**Tuning the biaxial strain in the (0001) plane to reach a chosen volume per atom in InAlSb2 (R3m)**

Take InAlSb2 (R3m). We change its biaxial strain in the (0001) plane until the volume per atom is 32.718 Å³, within 0.090 Å³. The calculations are PET-OMAD-S, done in UPET. The catch is that runs exist for -2, -1, 0, +1 and +2 % and for nothing in between.

At +1 %, the first run gives 32.217 Å³.
Right now we are too low. From physics, stretching a crystal usually gives it more volume. So the next run should use +2 %. That run gives 32.679 Å³.
This meets the target 32.718 Å³ within the tolerance. No more runs are needed.